Runs with r2SCAN+rVV10 in the unnamed plane-wave code are used to find a crystal with a change in volume per atom of -4.164 %, within 0.100 %. There are 9 molybdenum-doped crystals that contain selenium to choose from, and they are calculated one at a time. The following table gives the distance to the site's neighbours of each candidate. The values come from earlier calculations.

| candidate | crystal structure | defect | mean distance to neighbours (Å) |
|---|---|---|---|
| GaCuSe2 | I-42d | Mo-doped, cell of 32 atoms | 2.4283 |
| CdSe | wurtzite | Mo-doped, cell of 36 atoms | 2.4818 |
| Cu2ZnSnSe4 | I-4 | Mo-doped, cell of 32 atoms | 2.4503 |
| TiSe2 | CdI2 type | Mo-doped, cell of 27 atoms | 2.5793 |
| HgSe | P3_221 | Mo-doped, cell of 24 atoms | 2.5920 |
| InCuSe2 | I-42d | Mo-doped, cell of 32 atoms | 2.4558 |
| PbSe | rock salt | Mo-doped, cell of 32 atoms | 2.7217 |
| InSe | P6_3/mmc | Mo-doped, cell of 32 atoms | 2.7313 |
| Bi2SeO2 | I4/mmm | Mo-doped, cell of 25 atoms | 2.1253 |

Within molybdenum-doped crystals that contain selenium, the change in volume per atom is mostly smaller where the distance to the site's neighbours is larger. This rule from earlier results directs the search. Mo-doped Bi2SeO2 is calculated first. It gives -0.383 %. This result is too high. A crystal with a larger distance to the site's neighbours is therefore next. This is Mo-doped CdSe, with a distance to the site's neighbours of 2.4818 Å. It gives -0.506 %. Too high a value calls for a larger distance to the site's neighbours. The next candidate is Mo-doped PbSe, at 2.7217 Å. The result is -1.723 %. The value is above the target. The next candidate should have a larger distance to the site's neighbours. Mo-doped InSe has 2.7313 Å, and it gives -4.162 %. The target of -4.164 % is reached within the tolerance. This crystal is the answer, found after four runs.